Among 13 crystals that contain gallium, we look for one with a band gap of 4.8 eV, within 0.2 eV. We calculate candidates one by one with HSE06 in VASP 6.6.1. r2SCAN supplies the relaxed structures on which these calculations rest. Our starting point is the mean atomic mass of each candidate, listed below.

| candidate | structure | mean atomic mass (u) |
|---|---|---|
| Ga4AsPN2 | I-42m | 51.60 |
| LiGaO2 | I4_1/amd | 27.17 |
| GaInCdSe4 | P222 | 87.55 |
| ScGaO3 | P6_3/mmc | 32.54 |
| Ga8As5P3 | P2 | 64.08 |
| AlGaIn3Sb5 | Pm | 105.00 |
| GaMo2C | P6_3/mmc | 68.41 |
| YAl2GaN4 | C2/m | 33.58 |
| GaIn5Sb6 | P3m1 | 114.53 |
| Al3GaAsP3 | Pmm2 | 39.81 |
| Al3GaInAs5 | Pm | 64.01 |
| GaAuS2 | I-42d | 82.70 |
| Ga2PN | Pmn2_1 | 46.11 |

Earlier results on crystals that contain gallium point to a trend: where the mean atomic mass is higher, the band gap is mostly smaller. This trend guides the choice.

Our first choice, GaInCdSe4, yields 1.8 eV. Too low. A lower mean atomic mass should help, so we try Al3GaAsP3 (39.81 u) and get 2.1 eV. We need a higher value, so we choose LiGaO2, with a lower mean atomic mass of 27.17 u. Its result is 5.2 eV. We fit a straight line to the last two results and read off a mean atomic mass of about 28.80 u. Next is ScGaO3, whose mean atomic mass of 32.54 u is closest. It gives 4.7 eV. This crystal meets the requirement, and we end the search.